Calculations at the LDA level in Elk 10.4.9 are used here to find at which biaxial strain in the (0001) plane the band gap of S (P3_121) equals 1.68 eV, within 0.01 eV. These results rest on structures relaxed earlier with PBE+D3(BJ). For now, the runs are limited to the settings 0, +0.75, +1.5 and +2.25 %.

The search begins at +2.25 %, which gives 1.84 eV.
Starting from an end setting gave a result that is too high. The search therefore proceeds in the one direction left open, to +0.75 %, where the result is 1.74 eV.
Following a linear estimate from the last two results, the target lies near -0.15 %, so the next run is at 0 %. It gives 1.69 eV.
That is close enough to 1.68 eV, and the search stops after three runs.